## Choice of pressure to reach a specified density for BaSrCd4As4 (P-3m1)

This section determines, by r2SCAN calculations in VASP 6.6.1, the pressure that brings the density of BaSrCd4As4 (P-3m1) to 6.14 g/cm³ with a tolerance of 0.01 g/cm³. The available runs are restricted to 0, 0.5, 1 and 2 GPa.

Run one is made at 0 GPa and gives 6.03 g/cm³. It is known that pressure raises the density. With the present value too low, the search therefore moves to 1 GPa, which returns 6.14 g/cm³. This falls within tolerance, so the search is complete after two runs.